Screening crystals of space group I4mm by maximum atomic spin moment

I looked for a crystal among 11 crystals of space group I4mm with a maximum atomic spin moment of 2.5 μB within 0.1 μB, calculating one candidate at a time with revTPSS in VASP 6.6.1. Structure relaxation was done earlier, with PBEsol.

For each candidate, the density of states near the Fermi level is known from previous calculations:

| candidate | DOS within 0.2 eV of the Fermi level (states/eV per atom) |
|---|---|
| Fe2NiPt2 | 0.840 |
| CoNiPd | 1.069 |
| Fe2CoPt2 | 0.681 |
| BaCaVO4 | 0.357 |
| Fe2NiRu2 | 1.183 |
| Fe2CoNi2 | 0.854 |
| LaScNiO4 | 0.287 |
| SrCaVO4 | 0.300 |
| FeCoNi | 1.036 |
| Fe2Co2Ni | 1.047 |
| CaVPbO4 | 0.261 |

Earlier results for crystals of space group I4mm point to a rule that holds for most of them: a higher density of states near the Fermi level goes with a larger maximum atomic spin moment. The candidates were picked on that basis.

1. First candidate: SrCaVO4, giving 0.8 μB.
2. Too low. I moved to a higher density of states near the Fermi level with Fe2CoNi2 (0.854 states/eV per atom), which gives 2.5 μB.

This is the crystal I was looking for, so the search ends here.